The goal is a net spin moment per atom of 1.137 μB, within 0.050 μB. We test 14 crystals of space group F-43m one by one, using r2SCAN in VASP 6.6.1. For each candidate, the mean nearest-neighbour distance is known from earlier calculations. The values are as follows.

| candidate | mean nearest-neighbour distance (Å) |
|---|---|
| Mn2AlCo | 2.558 |
| AlCoAgRu | 2.632 |
| MnCoRhGe | 2.554 |
| Ta4FeTe4Se4 | 2.550 |
| AlMo4S8 | 2.311 |
| BaSrZrVO6 | 2.137 |
| CsLaTaFeO6 | 2.176 |
| ZnCr4CoO8 | 1.979 |
| V4GaSe8 | 2.423 |
| CaLaTiFeO6 | 2.096 |
| Fe2PtSn | 2.693 |
| SrZrVPbO6 | 2.121 |
| MnNiRhSn | 2.672 |
| NaVAgF6 | 2.030 |

The choice follows a trend from earlier results for crystals of space group F-43m: where the mean nearest-neighbour distance is larger, the net spin moment per atom is mostly larger.

1. First, AlCoAgRu: the net spin moment per atom is 0.489 μB.
2. Since the value is too low, we try Fe2PtSn. Its mean nearest-neighbour distance of 2.693 Å is larger. The result is 1.423 μB.
3. Since the value is too high, we try MnNiRhSn. Its mean nearest-neighbour distance of 2.672 Å is smaller. The result is 1.238 μB.

We report a negative result. Based on the data and the selection rule, the sought crystal should have a mean nearest-neighbour distance from 2.632 Å to 2.672 Å. The remaining candidates all lie outside this interval. MnNiRhSn came closest, with 1.238 μB.